Which of 12 crystals of three elements has a mean nearest-neighbour distance of 1.74 Å, within 0.03 Å? We calculate the mean nearest-neighbour distance one candidate at a time with PBEsol in VASP 6.6.1. The candidates and their known mean atomic mass are listed below.

\begin{tabular}{lr}
\hline
candidate & mean atomic mass (u) \\
\hline
Zn2SeS (F-43m) & 60.45 \\
GaIn3Pt2 (P-4m2) & 134.06 \\
Fe3SO6 (R3) & 29.56 \\
HgZnTe2 (R-3m) & 130.29 \\
SiGePb2 (R3m) & 128.78 \\
Cs2TeBr6 (Fm-3m) & 96.98 \\
NbWC (R3m) & 96.25 \\
LiAuCl2 (Amm2) & 68.70 \\
HfNb3O8 (Immm) & 48.77 \\
Y2MgO4 (I4/mmm) & 38.02 \\
WS2O (P4/mmm) & 65.99 \\
In6AsP5 (C222) & 76.56 \\
\hline
\end{tabular}

Earlier results for crystals of three elements show that those with a higher mean atomic mass mostly have a larger mean nearest-neighbour distance, and this guided the choice of candidates.

Starting with NbWC, the calculated mean nearest-neighbour distance is 2.13 Å. The result is above the target, so Zn2SeS, with a lower mean atomic mass of 60.45 u, is calculated next and gives 2.36 Å. The result for Zn2SeS runs against the rule of thumb and away from the target, indicating that the mean atomic mass does not fully determine it. The search proceeds. Since the result lies above the target, we turn to a crystal with a lower mean atomic mass, namely Fe3SO6 (29.56 u), which yields 1.75 Å. The search thus ends with this crystal as the one that was sought.